Among 12 crystals that contain silicon, one with a minimum direct gap of 1.95 eV, within 0.10 eV, was sought. Each candidate was calculated in turn with PBE in GPAW 26.7.0. Relaxation of the structures had been done with PBEsol, ahead of the calculations listed here. The candidates, with their mean atomic mass as already known:

```
candidate	structure	mean atomic mass (u)
Ti2SiPb3O9	P4/mmm	59.29
OsSi	P2_13	109.16
Si12Ge3Sn	Cm	42.10
Li4Ti2SiGeO10	P-4m2	21.34
ZnSiO3	C2/m	28.29
Sc2SiGeO7	Cm	27.51
Li2SiN2	I4/mmm	14.00
Si2Ge3Sn	I-4m2	65.46
Ru2Si3	P-4c2	57.28
ZrSiGeN4	Cm	35.42
HfSi5N8	Pm	30.78
SiSn3O8	P2	42.68
```

The candidates were ordered using earlier results for crystals that contain silicon: in those, a higher mean atomic mass mostly meant a smaller minimum direct gap. The calculation for Si12Ge3Sn, taken first, gave 0.43 eV. The result was too low. Next came Li2SiN2, with a lower mean atomic mass of 14.00 u, which gave 1.93 eV. This was the crystal that was sought, and the search stopped after two runs.